**Mean nearest-neighbour distance of CdS (zinc blende) and the biaxial strain in the (111) plane required for a given value**

The mean nearest-neighbour distance of CdS (zinc blende) is to be brought to 2.5016 Å, within 0.0010 Å, by adjusting the biaxial strain in the (111) plane. Each run is a Stillinger-Weber calculation in LAMMPS 22 Jul 2025. The available runs are limited to the settings -1.5, 0, +1.5 and +3 %.

A first run at +1.5 % gives 2.5268 Å. The last value was too high, and stretching a crystal usually moves its atoms apart. Accordingly, -1.5 % is tried next and yields 2.5013 Å. That result lies within the tolerance, and the search is complete.